This study searches for the pressure that brings the lattice parameter a of HgI (I4/mmm) to 4.79 Å, to within 0.01 Å, using MACE-MPA-0+D3(BJ) calculations in MACE. Runs can be performed at 0, 0.5, 1 and 2 GPa, and at no settings in between.

At 0 GPa, the first calculation gives a value of 4.94 Å. At this point the result is too high. It is known that pressure usually shortens the lattice parameters. This points the search toward 0.5 GPa, where the value is 4.86 Å. A linear estimate from the last two results places the target near 0.94 GPa, so the next run is at 1 GPa, the closest available setting. It yields 4.80 Å. Since this falls within the tolerance, the search is finished.